**Which of the crystals that contain chlorine meets the minimum direct gap requirement**

Among 10 crystals that contain chlorine, the task is to find one with a minimum direct gap of 2.82 eV, within 0.20 eV. The minimum direct gap is calculated with PBEsol in GPAW, one candidate at a time. The following table gives the formation energy of the candidates, based on earlier calculations.

```
candidate,structure,formation energy (eV/atom)
K6HS2Cl,C2,-0.947
CsRbLiInCl6,F-43m,-1.717
NaCl,rock salt,-1.857
Ag2BrCl,Amm2,-0.373
Li4BrCl3,C2/m,-1.828
Li4PCl,R-3m,-0.967
KCl,CsCl type,-1.950
CsRbPdBr5Cl,Imm2,-1.184
K2NaGaCl6,Fm-3m,-1.648
K6BrCl5,Cmmm,-1.924
```

In earlier results for crystals that contain chlorine, the formation energy and the minimum direct gap mostly move in opposite directions, so that a higher formation energy tends to mean a smaller minimum direct gap. The candidates are picked with this in mind.

We start with Ag2BrCl, which gives 1.36 eV. Since the value is too low, the next choice is K6HS2Cl, with a lower formation energy of −0.947 eV/atom. The result is 2.25 eV. A linear estimate from the last two results places the target near a formation energy of −1.315 eV/atom. The closest remaining candidate is CsRbPdBr5Cl (−1.184 eV/atom), which gives 0.54 eV. Against expectation, CsRbPdBr5Cl lies further from the target. The formation energy alone does not decide the outcome, so the search goes on. Since the value is too low, the next choice is NaCl, with a lower formation energy of −1.857 eV/atom. The result is 5.05 eV. From the last two results, a straight line reaches the target at a formation energy of roughly −1.524 eV/atom. The remaining candidate closest to this is K2NaGaCl6, at −1.648 eV/atom, and it gives 2.80 eV. That value is close enough to 2.82 eV, so this crystal is the one sought, found after five runs.